We look for the share of F replaced by Cl that brings the density of BaF2 (Pnma) to 4.98 g/cm³ (tolerance 0.20 g/cm³), calculating with PBEsol in the unnamed code. Only a fixed set of settings can be run here: 0, 37.5, 62.5, 75 and 100 %.

We start at 37.5 % and get 4.51 g/cm³. That is too low. One run alone does not tell which way to go, so the next is at 62.5 %. It gives 4.39 g/cm³. That moved the wrong way. We switch to the other side and try 0 %, which gives 5.56 g/cm³. Between 0 % and 37.5 % there are no other settings, and the target of 4.98 g/cm³ lies between their results. Neither result is within the tolerance, so no setting fits. The best we have is 37.5 %, giving 4.51 g/cm³. A linear estimate places the target near 21 %.